Using Quantum ESPRESSO with rev-vdW-DF2, runs at several values of the share of Te replaced by S are made until the volume per atom of SiSbTe3 (R-3) is within 0.40 Å³ of 29.72 Å³. Runs are available only at the following settings: 0, 33.3, 50, 83.3 and 100 %.

The first calculation is done at 0 % and comes out at 32.28 Å³.

A first run at the edge of the range gave too high a value. There is nothing further out to try, so the search moves inward to 50 %, which yields 28.30 Å³.

Drawing a straight line through the last two results puts the target near 32 %. The closest setting on offer is 33.3 %, and it gives 29.68 Å³.

The result lies within the tolerance, and the search is finished.